Searching among crystals of three elements for a target maximum zone-centre phonon frequency without LO shift

The target is a maximum zone-centre phonon frequency without LO shift of 300.12 cm⁻¹, within 20.00 cm⁻¹, among 15 crystals of three elements. Calculations with PET-MAD-S 1.6 in UPET were done for one candidate at a time.

For each of the candidates, the bulk modulus is known from previous calculations. These values are given below.

```
candidate	structure	bulk modulus (GPa)
InAlN2	P3m1	170.49
Zn5Se4S	I-4m2	63.35
Sc3AgN	Pm-3m	119.43
Ga4As3F3	C2	46.62
ZrHf5N6	P2/m	225.27
Pb2SeS	C2/m	51.93
Ga3InSb4	P3m1	46.25
Pb5SeS4	R-3m	54.54
W2MoN3	R3	251.49
HfWO5	Pc	96.44
ThCu2Si2	P4/nmm	118.23
Y5Si3Ge	P6_3/mcm	63.05
AlMo6Sn	Pm-3	191.64
Sc3GaC	Pm-3m	108.57
Sn5PbTe6	C2/m	37.94
```

Earlier results for crystals of three elements show that those with a higher bulk modulus mostly have a higher maximum zone-centre phonon frequency without LO shift, and this was used to guide the choice of candidates. First, Pb2SeS was calculated, and the result is 201.89 cm⁻¹. As this is too low, a crystal with a higher bulk modulus was needed, and HfWO5, at 96.44 GPa, gives 978.03 cm⁻¹. The last two results give a linear estimate of about 57.56 GPa for the bulk modulus. Among those left, Pb5SeS4 comes nearest at 54.54 GPa, and its result is 250.13 cm⁻¹. Based on a straight line through the last two results, the bulk modulus needed is about 57.42 GPa. The closest remaining candidate is Y5Si3Ge (63.05 GPa), giving 258.94 cm⁻¹. The result falls short of the target, so Zn5Se4S was chosen for its higher bulk modulus (63.35 GPa). It gives 296.12 cm⁻¹. This is within the tolerance, so this crystal is the one that was being looked for.